This search goes through 16 crystals that contain arsenic to find one with a band gap of 0.57 eV, within 0.06 eV. The band gap is calculated with PW91 in Quantum ESPRESSO 7.5, one candidate at a time. One detail to keep in mind is that the crystal structures were relaxed with PBEsol before these calculations were made. The following table shows the mean atomic mass of each candidate, known in advance.

| candidate | mean atomic mass (u) |
|---|---|
| TiCdAs2 (R3m) | 77.5 |
| AlGaInAs3 (Fdd2) | 72.7 |
| GaAl3As4 (Amm2) | 56.3 |
| Al2GaAs2P (Cm) | 50.8 |
| AlIn2AsP2 (P3m1) | 65.6 |
| AlAs (rock salt) | 51.0 |
| MgPbAsP (R3m) | 84.4 |
| AlAs (zinc blende) | 51.0 |
| In2AsP (R3m) | 83.9 |
| InAs (zinc blende) | 94.9 |
| TaNbAsP (Imm2) | 94.9 |
| Al2Ga2SbAs3 (Fmm2) | 67.5 |
| Al2GaSbAs2 (I-4m2) | 65.9 |
| AlInB4As2P4 (P-4m2) | 38.2 |
| Al2AsP (Cm) | 40.0 |
| Al4SbAsP2 (Pmm2) | 45.8 |

For crystals that contain arsenic, earlier results show a common pattern: when the mean atomic mass is higher, the band gap is mostly smaller. Let's use that to pick candidates.

We begin with TaNbAsP. Its calculated band gap is 0.00 eV. This is too low, so a crystal with a lower mean atomic mass is taken next: TiCdAs2, with 77.5 u. It gives 0.30 eV. Next, we draw a straight line through the last two results. It meets the target near a mean atomic mass of 61.8 u, so we take AlIn2AsP2, the closest remaining candidate at 65.6 u, and get 0.66 eV. From the last two results, a linear estimate points to a mean atomic mass of roughly 68.6 u. We try Al2Ga2SbAs3, whose mean atomic mass of 67.5 u is nearest, and obtain 0.62 eV. This crystal matches the target, which ends the search after four runs.